Minimum optical phonon frequency of LiAlO2 (R-3m) as a function of biaxial strain in the (0001) plane

At which biaxial strain in the (0001) plane does the minimum optical phonon frequency of LiAlO2 (R-3m) come to 274.1 cm⁻¹, within 2.0 cm⁻¹? Calculations with PBEsol, performed in Quantum ESPRESSO 7.5, are used to answer this. Calculations are available only at the following settings: -2.4, -1.2, 0, +1.2 and +2.4 %.

The starting point is 0 %. The result there is 250.7 cm⁻¹. This is below the target. As a single run does not show in which direction to move, a second run is made at -2.4 %. It gives 274.7 cm⁻¹. This is within the tolerance of the target, and the search ends. Interpolated between the runs, the setting for exactly 274.1 cm⁻¹ is about -2.34 %.